## Selection among crystals that contain zirconium by density of states near the Fermi level

The aim is to identify which of 11 crystals that contain zirconium has a density of states near the Fermi level of 0.344 states/eV per atom, within 0.010 states/eV per atom. The density of states near the Fermi level is calculated for one candidate at a time, using vdW-DF-cx in VASP. Prior to these calculations, all structures were relaxed with r2SCAN. For all candidates, the mean atomic mass is available in advance. The values are as follows.

```
candidate,structure,mean atomic mass (u)
ZrTi2CN2,I4mm,37.8
ZrTa2NbSi2,Fmm2,100.4
Zr2N,rutile,65.5
Zr2InC,P6_3/mmc,77.3
LiZr2S4,C2/m,45.4
ZrTiN2,R-3m,41.8
Zr2SiC,Pmmn,55.6
ZrTa2MoSi2,Fmm2,100.9
Zr2CN,C2/m,52.1
ZrRuAs,P-62m,89.1
ZrHfTa2Si2,Fmm2,114.6
```

Previous calculations on crystals that contain zirconium show a tendency for the density of states near the Fermi level to be higher when the mean atomic mass is higher. This tendency informs the choice of the next candidate.

1. For ZrTiN2, the first crystal considered, the calculation gives 0.405 states/eV per atom.
2. The value lies above the target. The search therefore moves to ZrTi2CN2, whose mean atomic mass of 37.8 u is lower, and obtains 0.342 states/eV per atom.

This crystal meets the criterion, and no further candidates need to be examined.